Among 9 films with (001) faces that contain sulfur, one with a net spin moment per atom of 1.844 μB is sought, within 0.070 μB. The net spin moment per atom comes from PBEsol runs in GPAW, one candidate after the other. Known values of the density of states near the Fermi level, from earlier calculations:

```
candidate      crystal structure                     film  DOS within 0.2 eV of the Fermi level (states/eV per atom)
Mn3Cd2S5(001)                  –  12 Å, Cd at the surface                                                       0.43
CoS2(001)                   Pa-3                   10.8 Å                                                       0.50
Mn3Ni2S5(001)                  –  12 Å, Ni at the surface                                                       0.60
MnS(001)               rock salt                   12.4 Å                                                       0.61
V4GaS8(001)                F-43m                   14.4 Å                                                       0.53
Mn3Fe2S5(001)                  –  12 Å, Fe at the surface                                                       0.92
MnS2(001)                   Pa-3                   10.9 Å                                                       0.78
GaMo4S8(001)               F-43m                    9.7 Å                                                       0.41
TiCr2S4(001)                C2/m                   10.6 Å                                                       0.70
```

The choice is guided by earlier results for films with (001) faces that contain sulfur: where the density of states near the Fermi level is higher, the net spin moment per atom is mostly larger as well.

The first candidate is Mn3Ni2S5(001), with a net spin moment per atom of 1.110 μB. That is too low, so the next candidate has a higher density of states near the Fermi level: TiCr2S4(001), at 0.70 states/eV per atom. It gives 0.411 μB. TiCr2S4(001) breaks the rule of thumb by moving away from the target. The density of states near the Fermi level is not the only factor. The search continues from here. Since the value is too low, Mn3Fe2S5(001) is tried next for its higher density of states near the Fermi level of 0.92 states/eV per atom. It gives 1.836 μB. A match. Search finished after three runs.